The density of Tl2SiF6 (Fm-3m) as a function of biaxial strain in the (111) plane

At which biaxial strain in the (111) plane does the density of Tl2SiF6 (Fm-3m) come to 6.219 g/cm³, within 0.007 g/cm³? We answer this with calculations using PBEsol in VASP 6.6.1. Calculations were possible only at -3, -2, -1 and 0 %.

Our first run is at 0 %, and it comes out at 6.177 g/cm³. The value so far is too low. Since stretching a crystal usually lowers its density, the next setting should lie on the side that corrects this, so we try -2 %, which gives 6.267 g/cm³. A linear estimate from the last two runs puts the target near -0.9 %, so we run at -1 %, the closest setting available, and get 6.222 g/cm³. The result is within the tolerance, so the search is complete after three runs in total.